## Setting the pressure so that Sr2TiRuO6 (P4/mmm) has the required density

We seek the pressure at which Sr2TiRuO6 (P4/mmm) has a density of 5.76 g/cm³ (tolerance 0.01 g/cm³). The density is calculated with PET-OMat-S, using UPET. Calculations can only be run at the following settings: 0, 1.5, 3 and 4.5 GPa.

Starting at 0 GPa, the calculation gives 5.66 g/cm³.

So far the result is too low, and pressure raises the density. This points to 3 GPa, where we obtain 5.76 g/cm³.

The result agrees with the target of 5.76 g/cm³ within the tolerance, so no further runs are needed.